## The density of AlInSbP (P3m1) as a function of biaxial strain in the (10-10) plane

I sought the biaxial strain in the (10-10) plane at which the density of AlInSbP (P3m1) comes to 4.44 g/cm³ with a tolerance of 0.01 g/cm³, running SevenNet-l3i5 calculations in SevenNet at several settings. The available data are limited to the settings -2.4, -1.6, -0.8 and 0 %.

A first calculation at 0 % yields 4.40 g/cm³. It is known that stretching a crystal usually lowers its density. With the current value too low, this points me towards -0.8 %, where the result is 4.44 g/cm³. That is close enough to 4.44 g/cm³, and the search is complete.